# Which thickness of a film with (110) faces gives ScAl2InN4 (Imma) the minimum direct gap we want?

Using PBEsol in VASP 6.6.1, I look for the thickness of a film with (110) faces at which the minimum direct gap of ScAl2InN4 (Imma) equals 1.465 eV, within 0.010 eV. For this exercise, runs are possible at 4.3, 6.5, 8.7 and 10.8 Å only.

At 10.8 Å, the first result is 1.518 eV.

Because the first setting was already the last one available in its direction, a value that is too high leaves me with one side to search. I pick 8.7 Å and obtain 1.470 eV. This meets the target of 1.465 eV within the tolerance, and the search stops.